**Searching among crystals of space group Amm2 that contain oxygen for a prescribed band gap**

We search 13 crystals of space group Amm2 that contain oxygen for one with a band gap of 0.956 eV to within 0.090 eV, computing each candidate in turn with optB88-vdW in SIESTA 5.4.2.

The candidates and their mean nearest-neighbour distance, as obtained in earlier calculations, are:

```
candidate    mean nearest-neighbour distance (Å)
LuHfAlO5                                  1.9998
CaGeSnPb5O2                               2.5860
BaSn2PbO6                                 2.1984
CrMoO6                                    1.7007
Sr5CaGeSnO2                               2.6727
CaMg5GeSnO2                               2.3457
CrWO6                                     1.7199
GeSnO3                                    2.0047
BaSrZn2S2O2                               2.2872
KNbO3                                     2.0976
SnPbO3                                    2.1406
W3Se4O5                                   2.0369
K4Bi2O5                                   2.3264
```

The choice of the next candidate follows a trend seen in earlier results for crystals of space group Amm2 that contain oxygen: a larger mean nearest-neighbour distance mostly accompanies a smaller band gap.

We start with SnPbO3, which gives 0.545 eV. The value is too low. Next comes W3Se4O5, with a smaller mean nearest-neighbour distance of 2.0369 Å, giving 0.000 eV. W3Se4O5 departs from the rule of thumb, as its result lies further from the target. Factors beyond mean nearest-neighbour distance play a role. To raise the result, the search moves to a smaller mean nearest-neighbour distance with CrWO6 (1.7199 Å), which gives 1.092 eV. The result exceeds the target. We turn to LuHfAlO5, whose mean nearest-neighbour distance is larger at 1.9998 Å, and obtain 3.510 eV. The result for LuHfAlO5 moved away from the target, against the rule of thumb, so mean nearest-neighbour distance does not account for everything. Since the value lies above the target, we choose GeSnO3, a crystal with a larger mean nearest-neighbour distance (2.0047 Å). It returns 0.906 eV. No further candidates need to be examined, since this crystal meets the tolerance.